At which biaxial strain in the (111) plane does the volume per atom of Cu3AsS4 (P-43m) reach 17.713 Å³, within 0.040 Å³? I answered this with PBEsol calculations in VASP. The only settings available for runs are -2, -1, 0, +1 and +2 %.

At 0 % the result is 17.895 Å³. The result so far is too high. Since stretching a crystal usually gives it more volume, I moved to -1 %, which gives 17.696 Å³. That is within the tolerance, so the search ends here.